At which biaxial strain in the (001) plane does the band gap of Sc2GeTe2Se2 (I-4m2) reach 0.74 eV, within 0.01 eV? We answer this with r2SCAN calculations in VASP. Only the settings -2, -1, 0, +1 and +2 % are available for runs.

The search begins at 0 %, with a result of 0.62 eV. Since the value is too low and the direction is unknown, we try +1 %. This gives 0.68 eV. From the last two runs, a linear estimate gives roughly +2.0 %. The nearest setting is +2 %, with a result of 0.74 eV. The deviation from the target of 0.74 eV is within the tolerance, so no further runs are needed.